The target is a density of 3.126 g/cm³ for Al2B3P2N3 (Cm), with an accepted deviation of 0.020 g/cm³. The required pressure is found from a series of PBE calculations in the unnamed plane-wave code. Only the settings 0, 5, 10, 15 and 20 GPa are available for runs.

The initial setting is 10 GPa, for which the calculation gives 3.251 g/cm³. The value obtained so far is too high. Since pressure raises the density, the next run is made with 5 GPa, which gives 3.175 g/cm³. A straight line through the last two runs reaches the target at about 1.8 GPa. The nearest available setting, 0 GPa, is used next and gives 3.093 g/cm³. A setting within the tolerance is not found. The results for the adjacent settings 0 GPa and 5 GPa lie on either side of the target of 3.126 g/cm³, each outside the tolerance. Of the two, 0 GPa is closer, at 3.093 g/cm³. The target is estimated to be reached at about 2.0 GPa by a straight line between them.